The density of La2MnSnO6 (C2/m) should come to 6.786 g/cm³, within 0.006 g/cm³. Runs with PBEsol in Quantum ESPRESSO search for the strain along [100] under uniaxial stress that gives it. Runs are possible only at -2, -1, 0, +1 and +2 %.

Starting at 0 % gives 6.846 g/cm³. The current result is too high. This points to +1 %, because stretching a crystal usually lowers its density, and the run at +1 % gives 6.819 g/cm³. The linear estimate from the last two runs is about +2.2 %, so the next run is at +2 %, the nearest setting: 6.788 g/cm³. The target, 6.786 g/cm³, is reached within tolerance, so the search ends here after three runs.